A target formation energy among crystals that contain titanium

We look for a formation energy of −0.9473 eV/atom, within 0.1000 eV/atom, among 11 crystals that contain titanium. One crystal is calculated at a time. The method is LDA, and the program is CP2K. The following values of the mean nearest-neighbour distance were calculated earlier. There is one per candidate.

| candidate | structure | mean nearest-neighbour distance (Å) |
|---|---|---|
| ZrTiC2 | P4/mmm | 2.2262 |
| TiCoSb | half-Heusler | 2.5014 |
| Ti3Si4SnS16 | I-4m2 | 2.2017 |
| TiSn3TeSe3S4 | R3m | 2.5390 |
| Zr2TiSi3O12 | P2 | 1.6769 |
| YTiO3 | cubic perovskite | 2.0597 |
| TiVSi4 | F222 | 2.4646 |
| TiGeO4 | F-43m | 1.7226 |
| Ti3SiC2 | P6_3/mmc | 2.1727 |
| Ti3GeC2 | P6_3/mmc | 2.1816 |
| Ti2C | Fd-3m | 2.0713 |

Candidates are chosen with one trend in mind. In earlier results for crystals that contain titanium, those with a larger mean nearest-neighbour distance mostly show a higher formation energy.

Candidate one is ZrTiC2. Its calculated formation energy is −0.8382 eV/atom. The last result is too high. A smaller mean nearest-neighbour distance should help, so Ti3GeC2 (2.1816 Å) is calculated. It gives −0.9577 eV/atom. This matches the target of −0.9473 eV/atom within the tolerance. The search ends with this crystal.